Which thickness of a film with (0001) faces gives Co (P6_3/mmc) a density of states near the Fermi level of 0.99 states/eV per atom, within 0.02 states/eV per atom? Runs with PBE in VASP settle it. The available settings are 6.1, 10.1, 14.1 and 18.2 Å, and no others can be run.

First run: 18.2 Å, result 0.90 states/eV per atom. Starting at the extreme setting left a value that is too low. Every remaining setting lies on one side. The next run uses 10.1 Å and gives 0.99 states/eV per atom. That result is close enough to 0.99 states/eV per atom. The search stops after two runs.